## Searching over biaxial strain in the (001) plane for a target effective hole mass in CrMoO6 (Amm2)

The aim here is to find the biaxial strain in the (001) plane that gives CrMoO6 (Amm2) an effective hole mass of 1.57 mₑ, within 0.01 mₑ. I ran the calculations with PBEsol in Quantum ESPRESSO 7.5. The available settings are 0, +1.2, +2.4 and +3.6 %. No runs are possible between or beyond these values.

I began with a run at 0 % and got 1.48 mₑ. Starting from the extreme setting gave a result below the target, so there was only one direction left to go. I moved to +1.2 %, and the result was 1.50 mₑ. The last step went the right way but not far enough, so I went on to +2.4 %. It gave 1.53 mₑ. Drawing a straight line through the last two results, I expected the target near +4.0 %. The closest setting I could use was +3.6 %, which gave 1.57 mₑ. Since this lies within the tolerance, no further runs were needed. The search took four runs in total.